The question is which of 9 films that contain silicon has an ionisation energy of 7.871 eV, within 0.100 eV. The ionisation energy is calculated with PBE in SIESTA 5.4.2, one candidate after the other. The structures used here come from an earlier relaxation with LDA. Earlier calculations provide the band gap for all candidates, as listed here.

```json
[
  {"candidate": "SiC(110)", "crystal structure": "zinc blende", "film": "4.6 Å, H-capped", "band gap (eV)": 2.71},
  {"candidate": "SiPbO4(100)", "crystal structure": "Pmn2_1", "film": "6.0 Å", "band gap (eV)": 0.36},
  {"candidate": "SiGeSnN4(010)", "crystal structure": "P2_1/m", "film": "6.2 Å", "band gap (eV)": 0.71},
  {"candidate": "Si3Ge(11-20)", "crystal structure": "P3m1", "film": "9.6 Å, H-capped", "band gap (eV)": 1.35},
  {"candidate": "SnSiO4(010)", "crystal structure": "Cmmm", "film": "15.9 Å", "band gap (eV)": 1.66},
  {"candidate": "Si2Ge5C(11-20)", "crystal structure": "P3m1", "film": "9.4 Å", "band gap (eV)": 0.18},
  {"candidate": "Si2GeSnC2(11-20)", "crystal structure": "P3m1", "film": "3.5 Å", "band gap (eV)": 0.58},
  {"candidate": "SiO2(001)", "crystal structure": "P4_12_12", "film": "10.3 Å", "band gap (eV)": 3.99},
  {"candidate": "Ti2Ni2SiGe(100)", "crystal structure": "Pmn2_1", "film": "3.6 Å", "band gap (eV)": 0.17}
]
```

Among films that contain silicon, a larger band gap mostly goes with a higher ionisation energy. Earlier results show this, and the search uses it.

1. First candidate: Si2Ge5C(11-20). Result: 4.529 eV.
2. Below the target, so we move to a larger band gap. SiC(110) has 2.71 eV and gives 5.275 eV.
3. The result is below the target. Next is SiO2(001), whose band gap is larger, at 3.99 eV. It gives 7.932 eV.

This crystal meets the target of 7.871 eV. The search ends here.